Finding the biaxial strain in the (001) plane that gives Sc4GeSnTe8 (C222) a target mean nearest-neighbour distance

At which biaxial strain in the (001) plane does the mean nearest-neighbour distance of Sc4GeSnTe8 (C222) reach 2.9140 Å, within 0.0020 Å? We answer this with PBE calculations in GPAW 26.7.0. The available settings are 0, +1, +2 and +3 %, and no others can be used for a run.

The starting run at 0 % comes out at 2.9068 Å. At this point the value is too low. Recall that stretching a crystal usually moves its atoms apart. Following this, we move to +2 %, which gives 2.9299 Å. From the last two runs, a straight line suggests +0.6 %. We take the nearest available setting, +1 %, and obtain 2.9186 Å. Neither 0 % nor +1 % comes within the tolerance, although the target of 2.9140 Å lies between their results. The closest is +1 %, with 2.9186 Å. A straight line between the two results reaches 2.9140 Å at about +0.6 %.